**Searching among crystals of space group P4/mmm for a target maximum zone-centre phonon frequency without LO shift**

Using SIESTA with PBEsol, we calculate the maximum zone-centre phonon frequency without LO shift of one candidate at a time until one of the 13 crystals of space group P4/mmm comes within 20.0 cm⁻¹ of 596.7 cm⁻¹. Before starting, it helps to look at what is already known. The volume per atom of each candidate has been calculated before and is given below.

| candidate | volume per atom (Å³) |
|---|---|
| Li3La | 26.2 |
| LiAgF2 | 13.0 |
| Ga2PN | 13.4 |
| CaMg2Pb | 27.3 |
| MgSnTe2 | 29.1 |
| GaH2F | 11.6 |
| Cd2Hg2SeO3 | 16.2 |
| TiAlN2 | 9.0 |
| KCu4O3 | 13.2 |
| AlPt | 14.5 |
| NbAu3 | 17.2 |
| Sc2ZnSi | 17.5 |
| NaAgO | 15.4 |

Among crystals of space group P4/mmm, a larger volume per atom has mostly gone with a lower maximum zone-centre phonon frequency without LO shift in earlier results. This tells us where to look first.

We begin with Li3La, which gives 308.8 cm⁻¹.

That is too low, so we turn to a crystal with a smaller volume per atom: Sc2ZnSi, with 17.5 Å³. It gives 284.2 cm⁻¹.

The result for Sc2ZnSi moved away from the target, against the rule of thumb. So volume per atom is not all that counts, and we carry on with the search. To bring the result up, we pick a crystal with a smaller volume per atom, namely LiAgF2 at 13.0 Å³. The calculation gives 353.3 cm⁻¹.

Since we are below the target, we move to a smaller volume per atom. The candidate is TiAlN2 (9.0 Å³), and it gives 607.1 cm⁻¹.

This result agrees with 596.7 cm⁻¹ within the tolerance, and the search ends with this crystal after four runs.